Pressure and the minimum direct gap of Mg2SeS (P3m1)

Target: a minimum direct gap of 3.06 eV ± 0.02 eV for Mg2SeS (P3m1), by adjusting the pressure. Calculations: PBE, VASP 6.6.1. The calculations can be run at 0, 2, 4 and 6 GPa and at no other settings.

At 0 GPa, the calculation gives 2.76 eV.

2 GPa is tried next and gives 2.92 eV. It was the only direction left, because the first run used an extreme setting and its value was too low.

A straight line through the last two runs reaches the target at about 3.8 GPa. The nearest available setting is 4 GPa, which gives 3.07 eV.

This meets the target of 3.06 eV within tolerance, and the search ends after three runs in total.